The aim is to find the pressure at which HfSnO4 (P-4m2) has a lattice parameter a of 3.5693 Å to within 0.0040 Å, using MACE-MPA-0 in MACE. The settings open to us are limited to 0, 5, 10, 15 and 20 GPa.

The run at 15 GPa comes out at 3.5311 Å.

The value so far is too low. Since pressure usually shortens the lattice parameters, the next run uses 5 GPa, which gives 3.5702 Å. That meets the tolerance, and the search finishes after two runs.